At what thickness of a film with (110) faces does the density of states near the Fermi level of AlRh (CsCl type) come to 0.36 states/eV per atom, within a tolerance of 0.01 states/eV per atom? Calculations with PBE in VASP are used to find out. Calculations for this entry are available only at 6.4, 8.5, 10.6 and 12.7 Å.

At 8.5 Å, the starting point, the calculation yields 0.42 states/eV per atom. The value is too high so far, and with a single data point the direction is not yet known. The second run, at 6.4 Å, comes out at 0.48 states/eV per atom. This went the wrong way. At 10.6 Å, on the other side, the result is 0.36 states/eV per atom. This meets the target of 0.36 states/eV per atom within the tolerance, and the search is complete.

The following table gathers all of these runs in the order in which they were carried out.

```
thickness (Å)  DOS within 0.2 eV of the Fermi level (states/eV per atom)
8.5                                                                 0.42
6.4                                                                 0.48
10.6                                                                0.36
```